Using VASP with SCAN, we calculate the electron affinity of one candidate at a time until one of the 11 films that contain scandium comes within 0.080 eV of 3.131 eV. The crystal structures were relaxed beforehand with a different method, PBEsol.

Earlier calculations provide the band gap for all candidates, listed here.

```
candidate           crystal structure                     film  band gap (eV)
Sc3AlN4(010)                   P2_1/m                    6.2 Å           1.49
ScAl5SeC3S2(10-10)                  –  10 Å, Sc at the surface           1.81
Sc2GeTe4(100)                   I-4m2                    8.7 Å           0.56
ScAlGaN3(110)                    I4mm                    8.6 Å           1.91
ScInN2(110)                    P4/mmm                   11.4 Å           0.34
Sc2AlGaN4(110)                 P4/mmm                   10.8 Å           0.74
ScAl3O6(0001)                       –   9 Å, Sc at the surface           2.25
Sc3Al2N5(001)                    Immm                   15.2 Å           0.95
Y2ScInN4(110)                    P4mm                    9.5 Å           1.38
Sc4AlN5(110)                     C2/m                    8.8 Å           1.00
ScAlN2(110)                    P4/mmm                    4.3 Å           1.40
```

Earlier results for films that contain scandium suggest a trend: a larger band gap usually comes with a smaller electron affinity. The choice of candidates follows this trend.

For Sc3AlN4(010), our first candidate, the calculation gives 2.271 eV. We fell short, so next comes Sc3Al2N5(001), whose band gap of 0.95 eV is smaller. Its result is 2.221 eV. The result for Sc3Al2N5(001) moved away from the target, against the rule of thumb. So band gap is not all that counts, and we carry on with the search. Since we are below the target, we move to a smaller band gap. The candidate is Sc2GeTe4(100) (0.56 eV), and it gives 4.140 eV. The linear estimate gives a band gap of about 0.77 eV. The nearest candidate left is Sc2AlGaN4(110), whose band gap is 0.74 eV, and its result is 3.174 eV. That is within the tolerance, so this crystal is the one we wanted.